Finding a target band gap among films that contain magnesium

Which of 11 films that contain magnesium has a band gap of 0.820 eV, within 0.100 eV? We calculate the band gap for one candidate at a time with r2SCAN in VASP 6.6.1.

The table below collects the mean nearest-neighbour distance of the candidates from earlier calculations.

| candidate | crystal structure | film | mean nearest-neighbour distance (Å) |
|---|---|---|---|
| MgBe2As2(11-20) | P-3m1 | 3.8 Å | 2.291 |
| MgPbSe2(11-20) | R-3m | 6.1 Å | 2.718 |
| Mg2Si(110) | antifluorite | 4.5 Å | 2.667 |
| SrMgSe2(110) | P4/mmm | 14.8 Å | 2.831 |
| MgZnCd3Te5(11-20) | R3m | 6.8 Å | 2.727 |
| MgGeO2(001) | Pnma | 5.0 Å | 1.877 |
| MgCd2S3(100) | Pmn2_1 | 6.1 Å | 2.440 |
| MgIr2Si(110) | Heusler | 8.4 Å | 2.527 |
| MgAl2Cu(001) | Cmcm | 14.1 Å | 2.526 |
| MgGeO3(001) | Pnma | 7.4 Å | 1.896 |
| Ba2MgSO6(110) | Fm-3m | 11.0 Å | 1.944 |

Among films that contain magnesium, a larger mean nearest-neighbour distance mostly goes with a smaller band gap, according to earlier results. The search uses this to choose among the candidates. First, we calculate MgGeO2(001) and obtain 3.339 eV. To bring the result down toward the target, we choose a larger mean nearest-neighbour distance: Mg2Si(110) with 2.667 Å, giving 0.848 eV. This crystal matches the target of 0.820 eV, so no further candidate is needed.